We want the strain normal to the plane of CuSn5O6 (P4mm) to come to 2.175 %, give or take 0.200 %, by changing the biaxial strain in the (001) plane. Each run is a calculation with rev-vdW-DF2 in VASP. Only the following settings are available for runs: -2.4, -1.2, +1.2 and +2.4 %.

The run at +2.4 % comes first and gives -2.308 %. Our current result is too low. We know that a crystal that is stretched in a plane usually gets thinner across it, and this tells us to move to +1.2 %. There the value is -1.105 %.

The linear estimate from the last two runs is about -2.1 %. The nearest setting we can use is -2.4 %, and it yields 2.228 %. Since this is within the tolerance, the search is finished after three runs.

For reference, all runs are collected in the following table in the order they were made.

```
strain (%)  normal strain (%)
2.4                    -2.308
1.2                    -1.105
-2.4                    2.228
```